Which pressure brings the volume per atom of Ag2PdO2 (Immm) to 13.116 Å³, give or take 0.060 Å³? The calculations below, done with PET-OMat-S in UPET 0.3.1, settle it. The available runs are at 0, 2, 4 and 8 GPa, and computing at any other setting was not possible.

I began at 0 GPa and got 14.306 Å³.
So far the result is too high, and pressure lowers the volume per atom. That points to 4 GPa, and running it gave 13.583 Å³.
A straight line through the last two runs reaches the target at about 6.6 GPa. The nearest available setting is 8 GPa, which gives 13.102 Å³.
That is within tolerance of the target, so the search stops here.